For GaCuS2 (I-42d), the question is which biaxial strain in the (100) plane brings the mean nearest-neighbour distance to 2.309 Å, within 0.001 Å. Runs with r2SCAN in VASP 6.6.1 settle it. For this question the available settings are -1.2, 0, +1.2 and +2.4 %, and the answer must be drawn from among them.

Starting at +1.2 %, we find 2.301 Å.

It helps here to recall that stretching a crystal usually moves its atoms apart. The value obtained so far is too low, so the next run uses +2.4 %, on the side this indicates, and yields 2.309 Å.

The result meets the target of 2.309 Å within the tolerance, which ends the search after two runs.